Determination of the share of Na replaced by K at which NaI (rock salt) attains a target volume per atom

The question addressed was at which share of Na replaced by K the volume per atom of NaI (rock salt) attains 36.14 Å³, within 0.50 Å³. It was answered by PET-OMAD-S calculations performed with UPET 0.3.1. The accessible settings are restricted to 0, 25, 50, 75 and 100 %, and no runs are possible at any other value.

A first calculation was made at 50 %, yielding 38.37 Å³. The first value lies above the target. To establish which way to proceed, a second run was carried out at 75 %. The result was 40.69 Å³. A linear estimate from the two most recent runs gives about 26 %. Since 25 % is the nearest available setting, it was used. The result was 35.87 Å³. This lies within the tolerance, and the search is ended.